This search looks among 11 crystals of three elements for a maximum zone-centre phonon frequency without LO shift of 1346.03 cm⁻¹, within 20.00 cm⁻¹, calculating one candidate at a time with PET-OMAD-S in UPET. The table lists the mean atomic mass of each candidate, which is already known.

```
candidate,structure,mean atomic mass (u)
InBi2N3,Immm,95.80
KHgSb,P6_3mc,120.48
Ca2GaPb,Amm2,89.27
MgSn2Br6,P-31m,82.35
Ti3AlC,Pm-3m,36.52
NbGaTe2,P-3m1,104.46
Hf3C3N8,Imm2,48.83
TiPd2Ir,Heusler,113.23
Re3Bi2S3,P-62m,134.10
TiCu6W,Pmm2,76.62
AlBP2,P3m1,24.93
```

In earlier results for crystals of three elements, crystals with a higher mean atomic mass mostly show a lower maximum zone-centre phonon frequency without LO shift, and the candidates are chosen accordingly. First, Re3Bi2S3 is calculated, giving 403.35 cm⁻¹. Since the result is too low, Hf3C3N8 is chosen for its lower mean atomic mass (48.83 u). It gives 1355.57 cm⁻¹. This matches the target of 1346.03 cm⁻¹ within the tolerance, and after two runs the crystal sought has been found.